We looked for the share of O replaced by N that brings the maximum gap near the Fermi level of KTaO3 (cubic perovskite) to 2.014 eV, with a tolerance of 0.200 eV, using r2SCAN in the unnamed plane-wave code. Only the settings 0, 4.17, 8.33 and 16.67 % were possible for the runs.

We started at 0 % and got 2.625 eV. The value from the first run, at the extreme setting, was too high. With only one direction left to go, we moved on to 8.33 %. This run gave 1.577 eV. A straight line through the last two runs reaches the target at about 4.9 %. The nearest setting we can use is 4.17 %, and it gives 1.593 eV. So the search ends without a match. The results for the neighbouring settings 0 % and 4.17 % bracket 2.014 eV, but both are outside the tolerance. We report 4.17 %, which is closest with 1.593 eV. A straight-line estimate between the two gives about 2.5 %.

For reference, the following table collects every run described above in the order they were done.

| share replaced (%) | max. gap near the Fermi level (eV) |
|---|---|
| 0 | 2.625 |
| 8.33 | 1.577 |
| 4.17 | 1.593 |